The aim is to find which of 10 films that contain phosphorus has an ionisation energy of 6.45 eV, within 0.04 eV. The ionisation energy is calculated for one candidate at a time with PBEsol in the unnamed code.

Earlier calculations provide the mean nearest-neighbour distance of all candidates. They are collected in the table below.

| candidate | crystal structure | film | mean nearest-neighbour distance (Å) |
|---|---|---|---|
| AlGa2In3P6(100) | C2 | 12.0 Å | 2.395 |
| AlGa3P2N2(010) | Cm | 7.0 Å | 1.993 |
| AlGaIn2As3P(010) | Cm | 4.1 Å | 2.412 |
| Ag3PSe4(100) | Pmn2_1 | 7.8 Å | 2.347 |
| AlGa4P5(11-20) | R3m | 7.7 Å | 2.332 |
| Ga3As2P(100) | Imm2 | 3.9 Å | 2.336 |
| PaSbP(100) | – | 9 Å, P at the surface | 2.808 |
| In2PN(110) | Pmc2_1 | 16.6 Å | 2.232 |
| SrCaCu2P2(11-20) | P-3m1 | 6.0 Å | 2.465 |
| Ba2CuP2S2O6(001) | – | 13 Å, S at the surface | 1.821 |

The candidates are films that contain phosphorus. For such films that contain phosphorus, earlier results link a larger mean nearest-neighbour distance with a lower ionisation energy in most cases. The choice relies on this link. Starting with AlGa3P2N2(010), the result is 5.47 eV. The value falls short of the target, so the search moves to a smaller mean nearest-neighbour distance. Ba2CuP2S2O6(001), at 1.821 Å, gives 6.43 eV. This crystal is the one that was looked for, and the search ends here.